Searching crystals of three elements for a wanted effective hole mass

There are 9 crystals of three elements to choose from. We look for one with an effective hole mass of 0.56 mₑ, within 0.02 mₑ. The effective hole mass is calculated with PBEsol in GPAW 26.7.0, one candidate at a time. Before these calculations, all structures were relaxed with PBE+D3(BJ). We start from known values. The table shows the minimum direct gap of each candidate, taken from earlier calculations.

```
candidate        minimum direct gap (eV)
Mo2SeS3 (P3m1)                       1.3
Sn3SeS5 (P3m1)                       1.1
HfPtS4 (P2/m)                        0.8
ZrHf2S6 (C2/m)                       0.9
Ga4TeSe3 (P3m1)                      0.4
Mo4SeS7 (Cm)                         1.3
GaInSe2 (P-6m2)                      0.4
PtSnS4 (P2/m)                        1.0
GaInS2 (P-6m2)                       0.9
```

Earlier results for crystals of three elements show a trend. Those with a larger minimum direct gap mostly have a larger effective hole mass. We use this to choose the next candidate.

We begin with Ga4TeSe3, which gives 0.12 mₑ. Too low. We move to a larger minimum direct gap and choose PtSnS4 (1.0 eV). The result is 0.46 mₑ. A linear estimate from the last two results points to a minimum direct gap near 1.2 eV. The closest remaining candidate is Sn3SeS5 (1.1 eV). The result is 0.54 mₑ. The result is close enough to the target. This crystal is the answer.